The aim was to find which of 13 crystals of space group P3m1 that contain sulfur had an elastic constant C12 of 45 GPa, within 1 GPa. The elastic constant C12 was calculated for one candidate at a time with Stillinger-Weber in LAMMPS.

Earlier calculations had already given the mean nearest-neighbour distance for every candidate, as shown in the following table.

```
candidate	mean nearest-neighbour distance (Å)
Hg6TeSeS4	2.56
ZnHg2Te2S	2.57
Zn2Hg2Te2SeS	2.51
Zn2Cd4Se5S	2.51
Zn6Cd2Se3S5	2.39
Zn4Hg2SeS5	2.39
Zn2Hg4Te3S3	2.56
Hg2TeS	2.60
Zn5CdSe2S4	2.38
Hg8Se3S5	2.55
ZnHg3Te2S2	2.54
Zn4Te2SeS	2.47
ZnCd2S3	2.43
```

For crystals of space group P3m1 that contain sulfur, earlier results indicated that the elastic constant C12 is mostly lower where the mean nearest-neighbour distance is larger. This was used to pick candidates.

ZnHg2Te2S was taken as the first candidate. Its elastic constant C12 was 38 GPa. This was too low, so a crystal with a smaller mean nearest-neighbour distance came next: Zn2Hg2Te2SeS, with a mean nearest-neighbour distance of 2.51 Å. It gave 44 GPa. After two runs, Zn2Hg2Te2SeS gave 44 GPa, which met the target.